# The electron affinity of films with (100) faces: a search for a target value

There are 10 films with (100) faces to choose from. The aim is an electron affinity of 2.07 eV, within 0.10 eV. Candidates are calculated one after the other with PBE+D3(BJ) in GPAW. The crystal structures had been relaxed beforehand with PBEsol.

For each candidate, the band gap has already been calculated. We collect these values here.

| candidate | crystal structure | film | band gap (eV) |
|---|---|---|---|
| GeO2(100) | rutile | 11.1 Å | 1.9 |
| Mg3H2Br2Cl2(100) | – | 7 Å, Br at the surface | 4.1 |
| SnO2(100) | rutile | 9.5 Å | 1.5 |
| Al5AsP4(100) | I-4 | 4.4 Å | 0.2 |
| MgPbO2(100) | P4/nmm | 4.0 Å | 1.8 |
| Sb2PClO(100) | P4/nmm | 3.9 Å | 0.8 |
| Cd2Hg3Te4Se(100) | Imm2 | 9.1 Å | 0.9 |
| Mg3H2Cl2F2(100) | – | 7 Å, F at the surface | 4.7 |
| Ga2O3(100) | C2/m | 11.9 Å | 2.2 |
| MgSiO3(100) | C2/m | 20.7 Å | 3.4 |

The choice is guided by a trend. For films with (100) faces, those with a larger band gap mostly show a smaller electron affinity.

The first candidate is SnO2(100). Its electron affinity comes out as 6.35 eV. The value is too high. A larger band gap is called for, so Mg3H2Cl2F2(100) comes next (4.7 eV). The result is 2.03 eV. This crystal meets the requirement, and the search ends.